# MgS (rock salt): finding the share of Mg replaced by Ba that gives the wanted density

Our target is a density of 4.215 g/cm³ for MgS (rock salt), within 0.080 g/cm³. We vary the share of Mg replaced by Ba and calculate each setting with PET-OMAD-S in UPET. At present the workflow accepts just the settings 0, 25, 50, 75 and 100 %.

At 75 %, the first calculation yields 4.004 g/cm³. We are below the target, but one result cannot show the direction. A second run at 50 % gives 3.581 g/cm³. We moved the wrong way. A run on the other side, at 100 %, gives 4.403 g/cm³. Between 75 % and 100 %, which sit next to each other among the available settings, the result crosses 4.215 g/cm³ without either run landing within the tolerance. The search reports 100 % as the closest, at 4.403 g/cm³. Linear interpolation gives about 88 %.